At which pressure does the volume per atom of HfSnO4 (P-4m2) come to 11.067 Å³, within 0.030 Å³? Calculations with r2SCAN, run in VASP, are used to answer this. Runs can be performed at the following settings only: 0, 3, 6, 9 and 12 GPa.

At 6 GPa, the first result is 10.906 Å³. The value so far is too low. Since pressure lowers the volume per atom, 3 GPa was run next. It gave 11.067 Å³. At 3 GPa, 11.067 Å³ is obtained, which meets the target of 11.067 Å³. This took two runs in all.